Among 13 crystals of space group P3m1 that contain molybdenum, the task is to identify a crystal whose volume per atom equals 16.240 Å³ within 0.200 Å³. Each candidate in turn is calculated with PBEsol in GPAW 26.7.0. The known values of the mean atomic mass for the candidates are collected in the following table.

```
candidate,mean atomic mass (u)
Ru3Mo2,99
WMo7N8,60
PtRhMo2,122
NbMoCN,54
ZrNb2MoN4,54
MnCoMo2Ge2,75
HfTaMoC3,82
TaWMo,154
Co2NiMo2Si4,53
V3Al2MoN2,41
NbWMoC3,68
TiMoC,52
Co2RhMo,79
```

Among crystals of space group P3m1 that contain molybdenum, earlier results show that those with a higher mean atomic mass mostly also have a larger volume per atom. This trend guided the choice of candidates.

1. The first calculation is made for Co2RhMo and gives 12.602 Å³.
2. This is too low, so a crystal with a higher mean atomic mass is tried next: TaWMo, whose mean atomic mass is 154 u. It gives 16.119 Å³.

This crystal is therefore the one that was sought, found after two runs.